**Screening crystals that contain silicon by volume per atom**

We are looking for a crystal among 12 crystals that contain silicon whose volume per atom is 11.433 Å³, give or take 0.500 Å³. Each candidate is calculated separately with PET-OMAD-S in UPET 0.3.1. For every candidate, the mean atomic mass is known beforehand and listed here.

| candidate | mean atomic mass (u) |
|---|---|
| La2AlPtSi2 (Imm2) | 92.68 |
| Si2Ge3Sn (I-4m2) | 65.46 |
| SiSn (Pm) | 73.40 |
| Pt4SiGe3 (Pm) | 128.29 |
| Si2GeSn3C6 (Cm) | 46.42 |
| Ti3TaSi3Ge (Pm) | 60.18 |
| WSiC2 (P-4m2) | 58.99 |
| NbW2MoSi8 (P2/m) | 65.10 |
| HfSi2N4 (Pm) | 41.53 |
| Si5Ge6Sn (C2) | 57.91 |
| Pt10Si2SnPb (Pmmm) | 166.63 |
| Ti2SiC (Pmc2_1) | 33.96 |

We can use a trend from earlier results here. For crystals that contain silicon, those with a higher mean atomic mass mostly also have a larger volume per atom. For HfSi2N4, the first crystal we try, the result is 12.242 Å³. We are above the target. The next crystal, Ti2SiC, has a lower mean atomic mass (33.96 u) and gives 11.644 Å³. This is the crystal we were looking for, so the search stops here.